Using PBEsol in VASP, we calculate the Debye temperature of 15 crystals of space group C2/m one by one until a value of 284.30 K, within 20.00 K, is found.

Earlier calculations provide the volume per atom of each candidate, listed as follows.

```
candidate   volume per atom (Å³)
TiMoN2O2                    12.4
YAl2GaN4                    10.2
Na2LiRh3O6                  10.3
HfGeO4                      12.7
NbP2                        15.6
K2LaScTe4                   34.5
KNa2N9                      16.1
Sc2AlInN4                   10.9
YScIn2N4                    12.6
Al2GaCu3O6                  10.3
PbGeO3                      13.8
Sc2GaCu3O6                  12.1
Sc2Ga2InN5                  10.8
Sr2SiCN4                    17.7
Sc3GaN4                     10.8
```

Earlier results for crystals of space group C2/m link a larger volume per atom to a lower Debye temperature in most cases, and the candidates are chosen accordingly.

The first candidate is Sc2Ga2InN5, with a calculated Debye temperature of 633.05 K. Being above the target, the result calls for a larger volume per atom. The next candidate, Sr2SiCN4 at 17.7 Å³, gives 294.55 K. The search is thus complete after two runs, with this crystal as the result.